# Lattice parameter c of NiSe (NiAs type) as a function of pressure

Calculations with PET-OMat-S in UPET were run to find the pressure that brings the lattice parameter c of NiSe (NiAs type) to 5.15 Å, within 0.01 Å. For this search, the permitted settings are 0, 2.5, 5 and 7.5 GPa and no others.

With the first setting, 5 GPa, the value is 5.12 Å. It is known that pressure usually shortens the lattice parameters. As the current value is too low, the next setting is 0 GPa, and it gives 5.20 Å. From a linear estimate through the last two runs, the target lies at about 3.1 GPa. The closest setting, 2.5 GPa, gives 5.15 Å. The target of 5.15 Å is met within the tolerance, and no further runs are needed.